We look for the biaxial strain in the (001) plane that gives SnO2 (rutile) a volume per atom of 12.620 Å³, within 0.020 Å³. Each run is a PBEsol calculation in CP2K 2026.2. Runs were possible at a fixed set of settings only. These were -1.5, -1, -0.5 and 0 %.

The first run is at 0 %. It gives 12.668 Å³. It is known that stretching a crystal usually gives it more volume. With the value too high, the search turns to -0.5 %. The result there is 12.585 Å³. So the search stops here. The results for -0.5 % and 0 %, which are neighbours, enclose 12.620 Å³. Still, neither is within the tolerance. The closer result belongs to -0.5 %: 12.585 Å³. A straight line between the two would meet the target at about -0.29 %.